The problem is to find which of 11 crystals that contain yttrium has a band gap of 1.870 eV, within 0.100 eV. The band gap is calculated with LDA (VWN) in FLEUR, for one candidate at a time. The structures on which these results rest had been relaxed with PBEsol beforehand. For all candidates, the mean atomic mass is known in advance. The values are as follows.

\begin{tabular}{lrr}
\hline
candidate & structure & mean atomic mass (u) \\
\hline
YFeNi3Pt & P-6m2 & 86 \\
YTiO3 & cubic perovskite & 37 \\
YPtBi & P4\_2/mmc & 164 \\
YAl5N6 & P2/m & 26 \\
KYTe2 & R-3m & 96 \\
YAuO2 & R-3m & 79 \\
YAu & CsCl type & 143 \\
YCo5 & P6/mmm & 64 \\
YScAlN3 & P3m1 & 34 \\
YGaN2 & P3m1 & 47 \\
YAlO3 & P3m1 & 33 \\
\hline
\end{tabular}

Among crystals that contain yttrium, a higher mean atomic mass has mostly gone together with a smaller band gap in earlier results. We use this tendency to choose among the candidates. The search starts at YFeNi3Pt, whose calculated band gap is 0.000 eV. Too low a value calls for a lower mean atomic mass. The next candidate is YAl5N6, at 26 u, and it yields 1.827 eV. This meets the requirement, and the search is complete after two runs.